This study searches 11 crystals of space group P-43m for an effective electron mass of 0.6 mₑ within 0.1 mₑ. Each candidate is evaluated in turn with PBEsol as implemented in GPAW. The minimum direct gap of each candidate, known from earlier calculations, is listed below.

| candidate | minimum direct gap (eV) |
|---|---|
| Au4PF | 0.356 |
| Zr3HfS8 | 0.844 |
| Ga3AlAs4 | 0.721 |
| NaAg3I4 | 1.686 |
| Cd4TeSe3 | 0.424 |
| Zn4Te3Se | 1.030 |
| Zr4Co4Sb3As | 1.333 |
| Cu4SeO | 1.128 |
| Si3C5 | 1.264 |
| Cd4Se3S | 0.584 |
| NbCu3S4 | 2.092 |

For crystals of space group P-43m, earlier data suggest that the effective electron mass is mostly larger where the minimum direct gap is larger, which is used to direct the search.

1. The search starts with Zr3HfS8, yielding 0.4 mₑ.
2. Since the result lies below the target, the next candidate should have a larger minimum direct gap. The choice is Zn4Te3Se (1.030 eV), giving 0.1 mₑ.
3. With Zn4Te3Se, the result diverges from the target despite the rule of thumb, suggesting that factors other than the minimum direct gap also play a role. The search goes on. With the value too low, a larger minimum direct gap is sought, and Zr4Co4Sb3As (1.333 eV) is selected. It returns 1.8 mₑ.
4. The last two results, joined by a straight line, point to a minimum direct gap of about 1.119 eV. Among the candidates left, Cu4SeO is nearest, with 1.128 eV, and gives 0.5 mₑ.

The target is reproduced within the tolerance, and this crystal is accordingly selected.